**Adjusting share of S replaced by Se to reach a target mean nearest-neighbour distance in BaS (rock salt)**

We want the share of S replaced by Se at which BaS (rock salt) has a mean nearest-neighbour distance of 3.28 Å, to within 0.01 Å. The runs below use PET-OMat-S in UPET. Keep in mind that the calculations are available at 0, 25, 50, 75 and 100 % and at no other settings.

We start at 0 %. This gives 3.23 Å. Starting from an extreme setting, the first result was too low. Settings on that side are exhausted by definition, so we move inward to 50 %. The result there is 3.29 Å. This falls inside the tolerance, so no further runs are needed. In total the search took two runs. For reference, interpolating between the runs puts exactly 3.28 Å at about 41.7 %.